**Finding the pressure that gives ZnS (wurtzite) a chosen c-axis phonon-limited hole mobility at 300 K**

We want the c-axis phonon-limited hole mobility at 300 K of ZnS (wurtzite) to come to 44.7 cm²/(V s), within 1.0 cm²/(V s), and ask which pressure achieves this. The answer comes from PBEsol calculations in Quantum ESPRESSO. Mobilities combine HSE06 bands (VASP) with GGA electron–phonon couplings (Quantum ESPRESSO). We can carry out runs at 0, 4, 8 and 16 GPa and at no other settings.

Starting at 0 GPa, we find 31.0 cm²/(V s).

Starting at an end of the range gave a value that was too low. That leaves a single direction to search in, and the next choice is 4 GPa. It yields 36.8 cm²/(V s).

By a straight-line estimate from the two latest runs, we need about 9.4 GPa. The closest setting is 8 GPa, which gives 41.4 cm²/(V s).

We moved in the right direction, but too little. The next run, further on at 16 GPa, gives 48.8 cm²/(V s).

No available setting meets the tolerance. The neighbours 8 GPa and 16 GPa bracket 44.7 cm²/(V s), yet both miss it by too much. The best we can offer is 8 GPa, which gives 41.4 cm²/(V s). Interpolating linearly between them puts the target at roughly 11.6 GPa.

All of these runs are gathered in the table that follows, listed in the order in which they were done.

```json
[
  {"pressure (GPa)": 0, "c-axis phonon-limited hole mobility at 300 K (cm²/(V s))": 31.0},
  {"pressure (GPa)": 4, "c-axis phonon-limited hole mobility at 300 K (cm²/(V s))": 36.8},
  {"pressure (GPa)": 8, "c-axis phonon-limited hole mobility at 300 K (cm²/(V s))": 41.4},
  {"pressure (GPa)": 16, "c-axis phonon-limited hole mobility at 300 K (cm²/(V s))": 48.8}
]
```